Goal: a mean nearest-neighbour distance of 2.5000 Å ± 0.0008 Å for MoSe2 (R3m), by varying the strain along [11-20] under uniaxial stress. Calculations: HSE06+D3, VASP. The search is restricted to the settings -3, -2, -1 and 0 %.

First, at 0 %, the result is 2.5059 Å. Value too high. Since stretching a crystal usually moves its atoms apart, next: −2 %, giving 2.4953 Å. A linear estimate puts the target at about −1.1 %, so −1 % is next and gives 2.5005 Å. The result is close enough to 2.5000 Å, so the search is complete after three runs.